Search of crystals with the antifluorite structure for a crystal of given Fermi velocity

Which of 11 crystals with the antifluorite structure has a Fermi velocity of 10.9 ×10⁵ m/s, within 0.2 ×10⁵ m/s? I calculate the Fermi velocity one candidate at a time with PBEsol in Quantum ESPRESSO.

I start from the mean nearest-neighbour distances of the candidates, which earlier calculations provide:

```
candidate  mean nearest-neighbour distance (Å)
Pt2Si                                    2.456
Al2Au                                    2.599
Ir2B                                     2.287
Al2Ir                                    2.531
In2Pb                                    3.127
Al2Rh                                    2.519
Ru2P                                     2.376
Cu2Ru                                    2.442
Al2Ru                                    2.516
Cu2Ge                                    2.418
Si2Sn                                    2.803
```

Guide for the choice: in earlier results for crystals with the antifluorite structure, crystals with a larger mean nearest-neighbour distance have mostly had a higher Fermi velocity.

Starting with Cu2Ge, I obtain 10.5 ×10⁵ m/s. Below the target, so the next candidate should have a larger mean nearest-neighbour distance. Pt2Si, at 2.456 Å, gives 5.1 ×10⁵ m/s. Contrary to the rule of thumb, the result for Pt2Si drifted away from the target. The mean nearest-neighbour distance is not the only factor. Since the value falls short, I move to a larger mean nearest-neighbour distance and choose Si2Sn (2.803 Å). The result is 10.9 ×10⁵ m/s. That puts it within the tolerance of the target, so this is the crystal sought, found after three runs.